Finding the right biaxial strain in the (001) plane for the minimum direct gap of ScOF (P2_1/c)

Our aim was to tune the biaxial strain in the (001) plane until the minimum direct gap of ScOF (P2_1/c) came within 0.006 eV of 4.552 eV. All runs were done in CP2K with LDA. We did not relax the structures in this step. They had already been relaxed with r2SCAN. The runs were limited to -1, 0, +1 and +2 %, so no other settings were available to us.

We started at 0 % and got 4.538 eV. The result is too low. With only one point the direction is unclear, so we checked +1 % as well: 4.453 eV.

The direction was wrong. On the other side, at -1 %, the result is 4.568 eV. The target of 4.552 eV lies between the results for -1 % and 0 %, which are neighbouring settings, but neither result is within the tolerance. The closest one is 0 % with 4.538 eV. A straight line between the two results would reach the target at about -0.5 %.